Our aim was to find a candidate among 11 crystals of space group P-6m2 with a density within 0.300 g/cm³ of 8.621 g/cm³. The calculations were done one crystal at a time in UPET with PET-OMat-S.

The known mean atomic mass values of the candidates are these:

```
candidate  mean atomic mass (u)
K3Au3Bi2                  140.8
PdIr4Si                   150.6
ScV2BrN2                   42.5
Y2MnFeO6                   38.5
Lu2GaInO6                  63.0
InCu4                      73.8
HfV5N6                     43.1
Ta4NbN5                    88.7
GaFe6Sn                    65.4
Ge3Pb                     106.3
HfAlW                     129.8
```

Earlier results for crystals of space group P-6m2 show that those with a higher mean atomic mass mostly have a higher density. We used this to guide which candidate to try.

The first candidate is Y2MnFeO6, and its density comes out as 4.945 g/cm³.

This is lower than we want, so we went to InCu4, whose mean atomic mass of 73.8 u is higher. We get 8.515 g/cm³.

So this is the crystal we were looking for.